Which biaxial strain in its plane gives ScInTe2S (single layer) the minimum direct gap we want

We want the biaxial strain in its plane at which ScInTe2S (single layer) has a minimum direct gap of 1.771 eV, give or take 0.007 eV. I used HSE06 in VASP to find it. The geometries come from an earlier relaxation with PBEsol. That is not the method behind the values here. I can only run it at -2, -1, 0, +1 and +2 %.

I started at 0 %. That gives 1.804 eV. That lies above the target. A second run at +1 % was needed to find the direction. It gives 1.835 eV. A straight line through the last two runs reaches the target at about -1.1 %. The nearest available setting is -1 %, which gives 1.767 eV. This one is within the tolerance. The search is finished.